Target volume per atom of SnPbTeSe (P4/mmm) via control of biaxial strain in the (001) plane

The question is at which biaxial strain in the (001) plane the volume per atom of SnPbTeSe (P4/mmm) equals 29.36 Å³, to within 0.08 Å³. It is answered by PBEsol calculations carried out in GPAW. Runs are available only at the following settings: -3, -2, -1 and 0 %.

Starting at -2 %, the result is 28.77 Å³. As stretching a crystal usually gives it more volume, a value that is too low indicates on which side to continue. The next run uses -1 % and yields 29.34 Å³. The tolerance is met. No further runs are made.